From 8 crystals that contain scandium, a crystal with a band gap of 0.777 eV, within 0.020 eV, was sought. Each candidate was calculated individually with PBE in Elk 10.4.9.

The search was guided by the known mean atomic mass of each candidate, given in the table below.

```
candidate,structure,mean atomic mass (u)
ScInAsN,P3m1,62.2
ScAuSi,P-6m2,90.0
ScTiN2,P4/mmm,30.2
ScGaCdC2,P-4m2,50.2
ScN,P6_3/mmc,29.5
Sc3InC,Pm-3m,52.3
Sc2AlAg,F-43m,56.2
ScAlN2,R-3m,25.0
```

Earlier results for crystals that contain scandium showed that those with a higher mean atomic mass mostly had a smaller band gap. This guided the choice of candidates.

1. Starting with ScTiN2, we obtained 0.000 eV.
2. The value was below the target. A crystal with a lower mean atomic mass, ScAlN2 at 25.0 u, was calculated next and yielded 0.790 eV.

This crystal met the requirement, and the search ended after two runs.